At what biaxial strain in the (0001) plane does the volume per atom of Ga3InSe3S (P3m1) reach 25.34 Å³, within 0.05 Å³? This is determined by calculations with PBE+D3(BJ) in GPAW. The available settings are limited to -1.6, -0.8, 0, +0.8 and +1.6 %, and no runs can be made at other values.

A first run is made at 0 %. It gives 24.81 Å³.

As stretching a crystal usually gives it more volume, and the present result is too low, the setting +1.6 % lies on the appropriate side. Its run gives 25.33 Å³.

This value meets the tolerance, and no further runs are needed.